Using MACE-MPA-0 in MACE, we calculate the formation energy of 13 crystals that contain bismuth one by one until one reaches -2.0175 eV/atom, within 0.1000 eV/atom.

Previous calculations provide the volume per atom of each candidate. They are listed in the table below.

```
candidate	structure	volume per atom (Å³)
Cd2BiTe6N	P31m	29.5
AlBiO3	R-3c	11.2
YGaBi2	P3m1	38.3
ScBiO3	R3c	14.2
Ba2RuBiO6	Fm-3m	15.9
ScIn2BiO6	P-3m1	14.5
LaBi2	Cmmm	32.8
NaLuBiI	P4/mmm	31.6
AlGaBi2	R3m	32.8
Bi4PClO4	C2/m	20.2
Hg2BiBr	R-3m	30.8
NaHf2BiO6	Fm-3m	13.8
Ba8Bi2AsP	Amm2	41.5
```

To choose among the candidates, we use what earlier results for crystals that contain bismuth show: a larger volume per atom mostly comes with a higher formation energy.

The first candidate is ScBiO3, with a formation energy of -2.5289 eV/atom. That is too low, so the next candidate has a larger volume per atom: Bi4PClO4, with 20.2 Å³. It gives -1.0245 eV/atom. Joining the last two results by a straight line, the target falls at a volume per atom of roughly 16.2 Å³. Among those left, Ba2RuBiO6 with 15.9 Å³ is nearest, and its result is -1.9470 eV/atom. The result for Ba2RuBiO6, -1.9470 eV/atom, meets the target. In total the search needed three runs.